Runs with r2SCAN in VASP are used to find the biaxial strain in the (001) plane that brings the mean nearest-neighbour distance of WMoSb2P2 (Cm) to 2.521 Å, within 0.002 Å. The choice is limited to -2.4, -1.2, 0, +1.2 and +2.4 %, since runs are possible only there.

A first run at +1.2 % yields 2.515 Å.

+2.4 % comes next and gives 2.522 Å. It was chosen because the value so far is too low and stretching a crystal usually moves its atoms apart.

The result is within the tolerance, and no further run is needed.

By interpolation, the value 2.521 Å itself lies at about +2.23 %.